Pressure required for a target density in Ca2TaBiO6 (I4/m)

The question was at which pressure the density of Ca2TaBiO6 (I4/m) reached 6.66 g/cm³, within 0.02 g/cm³. It was answered with optB88-vdW calculations in CP2K. Runs were available for 0, 2, 4 and 8 GPa, and only for these.

Starting at 4 GPa, the calculation returned 6.76 g/cm³. The result up to this point was too high, and pressure raises the density. The search accordingly moved to 0 GPa, where the value was 6.56 g/cm³.

A straight line through the last two runs reached the target at about 2.0 GPa. The nearest available setting was 2 GPa, which gave 6.66 g/cm³. The search ended here, since the result was within the tolerance.